The task is to find, among 8 crystals that contain tellurium, one whose mean nearest-neighbour distance is 2.77 Å to within 0.02 Å. Each candidate is calculated in turn with PBE in CP2K 2026.2. The table below lists the candidates with their mean atomic mass, which is already known.

| candidate | mean atomic mass (u) |
|---|---|
| Mg2TeSe (P-4m2) | 63.8 |
| In2SnTe2S2 (I-4m2) | 95.4 |
| Co2Pd2Te2SeS (P3m1) | 87.1 |
| Al2Cu2TeSe3 (C2) | 68.2 |
| InAuTeS (R3m) | 117.9 |
| Sn2Pb3Te3Se2 (I4mm) | 140.0 |
| Hg3PbTe2Se2 (R3m) | 152.8 |
| Zn3Cd2TeS4 (R3m) | 67.7 |

Among crystals that contain tellurium, a higher mean atomic mass mostly goes with a larger mean nearest-neighbour distance, according to earlier results. This helps us choose the next candidate.

The first candidate is Co2Pd2Te2SeS, and its mean nearest-neighbour distance comes out as 2.55 Å. The result is below the target. The next candidate should have a higher mean atomic mass, so we take Sn2Pb3Te3Se2 (140.0 u) and obtain 3.02 Å. Drawing a straight line through the last two points, we expect the target near a mean atomic mass of 111.9 u. The closest remaining candidate is InAuTeS, at 117.9 u, which yields 2.58 Å. After three runs, the search ends without finding the crystal. The rule we followed and the values already computed point to a mean atomic mass somewhere between 117.9 u and 140.0 u. None of the remaining candidates lies in that window. Of all the results, that of InAuTeS came closest, at 2.58 Å.